## Search over share of Si replaced by Sn for a target distance to the site's neighbours of Ti3MoSi4 (Pm)

The question is which share of Si replaced by Sn brings the distance to the site's neighbours of Ti3MoSi4 (Pm) to 2.7358 Å within 0.0040 Å. It is answered by runs with PBEsol in VASP. Runs are possible only at 0, 6.25, 12.5 and 25 %.

The search starts at 12.5 %. The result is 2.7251 Å. This is too low. One run does not show which way to go, so a second run follows at 6.25 %. It gives 2.6856 Å. That moved away from the target. So the search turns to the other side, at 25 %, which gives 2.7361 Å. This is within the tolerance. The search ends.